**Matching a target formation energy within a set of crystals of 5 elements**

We search 13 crystals of 5 elements for a crystal with a formation energy of -2.745 eV/atom, accepting deviations up to 0.100 eV/atom. Each candidate is calculated separately with PBEsol in VASP.

The starting point is the volume per atom of the candidates, taken from earlier calculations and given in the following table.

<table>
<tr><th>candidate</th><th>volume per atom (Å³)</th></tr>
<tr><td>TiTaNbVO8 (Pm)</td><td>11.0</td></tr>
<tr><td>CsKInAgCl6 (P4_2/mmc)</td><td>27.5</td></tr>
<tr><td>Mg4GaInAg2S8 (Amm2)</td><td>22.4</td></tr>
<tr><td>CsCdHCO3 (P-6m2)</td><td>15.6</td></tr>
<tr><td>BaSrTiNbO6 (P4mm)</td><td>12.8</td></tr>
<tr><td>BaSr2TiWO8 (R3m)</td><td>15.5</td></tr>
<tr><td>K4AgAuBiSb (Cm)</td><td>33.6</td></tr>
<tr><td>Ca2MgZnI2N2 (Cmm2)</td><td>24.2</td></tr>
<tr><td>Ga2InSbAsP (Pmm2)</td><td>25.3</td></tr>
<tr><td>Al2InBSb2As2 (Amm2)</td><td>24.4</td></tr>
<tr><td>Al4NiPtIrRu (Pmmm)</td><td>13.1</td></tr>
<tr><td>MgTiAlInN4 (P3m1)</td><td>12.0</td></tr>
<tr><td>AlGaIn2As2P2 (Pmm2)</td><td>24.0</td></tr>
</table>

Earlier results for crystals of 5 elements show that those with a larger volume per atom mostly also have a higher formation energy, and this guides the choice of the next candidate.

The calculation for K4AgAuBiSb, the first candidate, yields -0.388 eV/atom.

The result is above the target, so we continue with CsCdHCO3, a candidate with a smaller volume per atom (15.6 Å³), and obtain -1.140 eV/atom.

To bring the value down toward the target, a crystal with a smaller volume per atom is chosen next: TiTaNbVO8, at 11.0 Å³, which gives -2.789 eV/atom.

After three runs, TiTaNbVO8 is found to meet the target of -2.745 eV/atom, with a value of -2.789 eV/atom.